Using PBEsol in VASP 6.6.1, we look for the biaxial strain in the (0001) plane that gives Al3Ga2Sb4P (R3m) a volume per atom of 27.104 Å³, within 0.060 Å³. We are restricted to the settings -1, 0, +1 and +2 %, since these are the only ones for which calculations can be run.

At +1 %, the starting point, the result is 27.511 Å³. It helps here to recall that stretching a crystal usually gives it more volume. The value obtained so far is too high, so the next run uses 0 %, on the side this indicates, and yields 27.120 Å³. With this result inside the tolerance, the search is complete. It took two runs.